## A search among crystals of space group I-4m2 for a specified Young's modulus

Among 11 crystals of space group I-4m2, a crystal with a Young's modulus of 243.5 GPa, within 6.0 GPa, is sought. The candidates are calculated individually with PET-OMat-S in UPET. Earlier calculations provide the volume per atom for every candidate, as given in the following table.

```
candidate  volume per atom (Å³)
Ga2TlAs3                 26.377
MnCoB2                    8.027
HfPdRuSi2                15.570
CaFeCoP2                 14.390
LaCoAgGe2                19.439
TiSi4C5                  11.049
TiNiRuSi2                14.084
HfNiRuSi2                14.510
AlGa2As2P                22.703
FeCo2Ni                  11.042
HfPtRuSi2                15.653
```

Among crystals of space group I-4m2, a larger volume per atom has in earlier results mostly gone together with a lower Young's modulus. The search makes use of this tendency. The first result, for Ga2TlAs3, is 71.0 GPa. The last value being too low, HfPdRuSi2 follows, with a smaller volume per atom of 15.570 Å³. It returns 217.4 GPa. From the last two results, a straight line indicates a volume per atom of roughly 13.643 Å³. TiNiRuSi2, whose volume per atom of 14.084 Å³ is nearest among those left, gives 161.5 GPa. The result for TiNiRuSi2 moved away from the target, contrary to the rule of thumb, so volume per atom is not all that matters. The search continues. Being too low, the last result points to a smaller volume per atom. MnCoB2, with 8.027 Å³, is calculated next and gives 369.9 GPa. A linear estimate places the target at a volume per atom of about 11.701 Å³. The closest remaining choice, TiSi4C5 with 11.049 Å³, returns 246.9 GPa. This is the crystal that was sought, and the search ends here.